Calculations with PBE in Quantum ESPRESSO 7.5 serve to establish the strain along [001] under uniaxial stress at which Ba2LaNbO6 (C2/m) attains a density of 6.034 g/cm³, within 0.005 g/cm³. The available runs are restricted to the settings -1.5, 0, +1.5 and +3 %.

The search starts at 0 %, where the result is 6.062 g/cm³.
The last value was too high. Because stretching a crystal usually lowers its density, the search continued at +3 %, where the value is 5.998 g/cm³.
The last two results, joined by a straight line, reach the target at roughly +1.3 %. At +1.5 %, the nearest available setting, the result is 6.032 g/cm³.
This meets the target within the tolerance, and the search is concluded.